Which of 14 films that contain tellurium has an electron affinity of 3.81 eV, within 0.03 eV, is determined with PBE in VASP, the electron affinity being calculated for one candidate at a time.

Earlier calculations give the following values of the band gap for the candidates.

| candidate | crystal structure | film | band gap (eV) |
|---|---|---|---|
| ZnCd2Te2S(010) | Cm | 4.4 Å | 2.14 |
| Cd2TeSe(11-20) | P3m1 | 6.8 Å | 1.65 |
| MgCdTe2(11-20) | P3m1 | 9.3 Å | 1.99 |
| GaInTeSe(100) | C2 | 4.2 Å | 1.30 |
| MgTe(10-10) | NiAs type | 11.0 Å | 1.38 |
| ZnTe(10-10) | wurtzite | 3.8 Å | 2.09 |
| Rb2TeCl6(111) | Fm-3m | 6.1 Å | 2.77 |
| ZnHgTeS(11-20) | P3m1 | 8.6 Å | 1.14 |
| Cd3TeSeS(010) | Imm2 | 4.4 Å | 1.63 |
| CdHgTeS(11-20) | P3m1 | 4.5 Å | 1.79 |
| Sb4Te5Se(010) | Cm | 4.2 Å | 1.49 |
| CsKTe3(110) | Cmc2_1 | 13.9 Å | 0.67 |
| Ge4SnTe4S(010) | Cm | 6.3 Å | 0.66 |
| MnCdTe2(100) | Pmn2_1 | 9.2 Å | 0.68 |

Among films that contain tellurium, a smaller electron affinity is mostly seen where the band gap is larger, according to earlier results. This guides the selection. GaInTeSe(100) is calculated first and yields 3.99 eV. The value lies above the target. The next candidate, Cd3TeSeS(010), has a larger band gap (1.63 eV) and yields 3.78 eV. The target value of 3.81 eV is reached with this crystal, after two runs in total.